To find the biaxial strain in the (001) plane at which Fe6CoPt (P4/mmm) attains a mean nearest-neighbour distance of 2.503 Å, within 0.001 Å, we performed a series of PET-OMat-S calculations with UPET 0.3.1. Since runs are possible only at -0.5, 0, +0.5 and +1 %, the answer is restricted to these values.

We began at 0 %, where the calculation yields 2.500 Å.
It is known that stretching a crystal usually moves its atoms apart. As the current result was too low, this pointed to +0.5 % as the next setting, and the run there gave 2.503 Å.
This value lies within the tolerance, so the search was complete after two runs.